Locating the pressure at which SrIrPb2O6 (Fm-3m) attains a target mean nearest-neighbour distance

Calculations with LDA (SIESTA) are used to find the pressure that brings the mean nearest-neighbour distance of SrIrPb2O6 (Fm-3m) to 2.124 Å, within 0.002 Å. Calculations are available only at the following settings: 0, 3, 6, 9 and 12 GPa.

The first run, at 6 GPa, gives 2.113 Å. The current value is too low. Since pressure usually brings the atoms closer together, the next run uses 0 GPa and gives 2.135 Å. The linear estimate is 3.0 GPa. The nearest setting, 3 GPa, is calculated next and gives 2.124 Å. The target of 2.124 Å is thus reached within tolerance after three runs.